Setting the lattice parameter c of AlRu (CsCl type) by adjusting the share of Al replaced by Ti

At which share of Al replaced by Ti does AlRu (CsCl type) attain a lattice parameter c of 5.1523 Å within 0.0020 Å? I address this question with PBEsol in VASP 6.6.1. The settings available to me were 0, 33.3, 66.7 and 100 %, and I have no results in between.

The initial run at 66.7 % gives a value of 5.1754 Å. This is too high, and a single run does not show which direction to take, so I run a second calculation at 33.3 %. It gives 5.1580 Å. The last step helped but did not go far enough. A run further on, at 0 %, yields 5.1522 Å. This is close enough to 5.1523 Å to meet the tolerance, and I stopped there. I estimate by interpolation between the runs that 5.1523 Å exactly is reached at about 0.6 %.